**The pressure at which AlBiO3 (cubic perovskite) reaches a target volume per atom**

For AlBiO3 (cubic perovskite), we search for the pressure that brings the volume per atom to 10.33 Å³. A result within 0.02 Å³ counts as a match. The method is PBEsol, and the program is ABINIT. Only the following settings are possible for the runs: 0, 2, 4, 6 and 8 GPa.

The first result, at 0 GPa, is 10.57 Å³. The result was too high, so the setting had to change. From physics, pressure lowers the volume per atom. This points to 2 GPa, which gave 10.47 Å³. Fitting a straight line to the last two runs, we expect the target at about 4.8 GPa. We run at 4 GPa, as close as we can get. The result is 10.37 Å³.

The last change was in the right direction. It was not enough, so we go on to 8 GPa. This gives 10.19 Å³. One of the runs at 4 GPa and 8 GPa is too high and one is too low. So we choose 6 GPa, between them. The result is 10.28 Å³. Between 4 GPa and 6 GPa there is no other setting. The target of 10.33 Å³ lies between their results, but neither is within the tolerance. The closest is 4 GPa, with 10.37 Å³. A linear estimate gives about 4.9 GPa.